The task is to find the biaxial strain in the (0001) plane at which K2BrCl (R-3m) has a strain normal to the plane of 0.821 %, to within 0.200 %. Each run uses PBE in Quantum ESPRESSO 7.5. Runs can only be done at -1.6, -0.8, +0.8 and +1.6 %. Nothing in between is available.

The search begins at +1.6 %, with a result of -1.550 %.
We know that a crystal that is stretched in a plane usually gets thinner across it. With the value so far too low, the next setting to try is -0.8 %. It gives 0.764 %.
That is close enough to the target of 0.821 %, so the search stops here after two runs.